**Pressure as a control on the lattice parameter a of Sc (hcp)**

This search targets a lattice parameter a of 3.18 Å, within 0.01 Å, for Sc (hcp). The variable is the pressure, and PBEsol calculations in VASP 6.6.1 supply each value. We restrict the runs to 0, 2, 4 and 6 GPa, and no intermediate settings are computed.

A first run at 4 GPa returns 3.21 Å.

The current result is too high, and pressure usually shortens the lattice parameters. The next run therefore uses 6 GPa and yields 3.18 Å.

This meets the target of 3.18 Å within the tolerance, so no further runs are needed.